For AgCl (rock salt), the share of Cl replaced by Br is sought that brings the maximum zone-centre vibration frequency to 142.6 cm⁻¹, within 3.0 cm⁻¹, using PBE calculations in VASP 6.6.1. Only the settings 0, 25, 50, 75 and 100 % can be computed.

The search starts at 25 %, which gives 151.4 cm⁻¹. Above the target, and with one run the way to go is unclear. The run at 0 % gives 166.4 cm⁻¹. The linear estimate from the last two runs is about 40 %. The closest setting available is 50 %, which gives 141.8 cm⁻¹. This matches the target within the tolerance. The search ends here, after three runs.